### The minimum direct gap of CdTe (zinc blende) as a function of shear strain between [110] and [001]

The goal is a minimum direct gap of 0.60 eV for CdTe (zinc blende), within 0.01 eV. We vary the shear strain between [110] and [001] and calculate with PBEsol in VASP. Calculations are available only at 0, +1.5, +3 and +4.5 %.

Run one uses 0 % and gives 0.65 eV. The search began at an end of the available settings. That result exceeds the target. The next candidate is +3 %, on the only side left. It yields 0.57 eV.

A linear estimate from the last two runs gives about +1.9 %. We run at +1.5 %, the closest setting, and obtain 0.61 eV. This is within the tolerance of the target, so the search stops.